The number of layers at which Ga2TeSe (P6_3mc) attains a chosen band gap

Using VASP 6.6.1 with PBE+D3, we looked for the number of layers at which Ga2TeSe (P6_3mc) attains a band gap of 0.992 eV, accepting results within 0.050 eV. The crystal structures had been relaxed with r2SCAN+D3(BJ) before these calculations. Runs are available at 1, 2, 3 and 4 layers and at no other settings.

A first run at 3 layers returns 0.648 eV. That falls short of the target. To find out which way the setting should move, we ran a second calculation at 1 layer, which gives 1.296 eV.

The runs at 1 layer and 3 layers bracket the target. At 2 layers, in between them, we obtain 0.973 eV. The result falls within the tolerance, so this setting is the one we keep.